## A wanted shear modulus and where to find it among crystals of space group I4/mmm

The question is which of 13 crystals of space group I4/mmm has a shear modulus of 30 GPa within 4 GPa. To answer it, we calculate the shear modulus with SevenNet-0 in SevenNet, taking the candidates one by one. Before starting, we list the mean nearest-neighbour distance of each candidate, which is known from earlier calculations.

\begin{tabular}{lr}
\hline
candidate & mean nearest-neighbour distance (Å) \\
\hline
Fe2Ni5Ir & 2.51 \\
Ba4Zr2Hf2S11O & 2.59 \\
Ba4ZrHfSn2O12 & 2.27 \\
Sb2SeO2 & 2.45 \\
Co2PdSi6 & 2.34 \\
Mg5Cu2O7 & 2.10 \\
Mg4CuS5 & 2.54 \\
Li2Ta2PbO7 & 2.06 \\
Ba4Hf2TiNbO12 & 2.23 \\
CsRb3I2Br2 & 3.63 \\
Zr4HfC2N3 & 2.31 \\
Hf2Ta5C7 & 2.24 \\
Ba4ZrHfTi2O12 & 2.20 \\
\hline
\end{tabular}

Earlier results for crystals of space group I4/mmm show that those with a larger mean nearest-neighbour distance mostly have a lower shear modulus, and this guides our choice among the candidates.

Beginning with Zr4HfC2N3, we find a shear modulus of 121 GPa.

Since the result is too high, Ba4Zr2Hf2S11O comes next. Its mean nearest-neighbour distance of 2.59 Å is larger. The calculation gives 31 GPa.

The result lies close enough to the target of 30 GPa, and this crystal is therefore the one sought.